### On the strain along [001] under uniaxial stress required for a target volume per atom in Sr2TiNbO6 (P4/mmm)

For Sr2TiNbO6 (P4/mmm), the strain along [001] under uniaxial stress is sought at which the volume per atom comes to 12.98 Å³, with a tolerance of 0.02 Å³. Each run uses PBE as implemented in the unnamed plane-wave code. The available runs are restricted to the settings -2, -1, 0, +1 and +2 %.

The search starts at 0 %, where the result is 12.84 Å³. As the current value is too low and stretching a crystal usually gives it more volume, the search moves to +1 %. The result there is 12.91 Å³. The last two results, joined by a straight line, reach the target at roughly +2.0 %. At +2 %, the nearest available setting, the result is 12.99 Å³. With this result the target of 12.98 Å³ is met within the tolerance, and the search ends.